This part of the report searches for the pressure that gives YHF (half-Heusler) a lattice parameter a of 5.379 Å, within 0.010 Å, based on calculations with MACE-MPA-0 in MACE 0.3.16. Only the settings 0, 4, 8 and 12 GPa were available for the runs.

A first run was made at 0 GPa and gave 5.478 Å. Physics gives a clear hint here: pressure usually shortens the lattice parameters. With the value too high, the next setting to try was 8 GPa, and it produced 5.295 Å. Drawing a straight line through the last two results, the target would be reached at about 4.3 GPa. The closest setting available is 4 GPa, and it gives 5.376 Å. This meets the target of 5.379 Å within the tolerance, which brought the search to an end.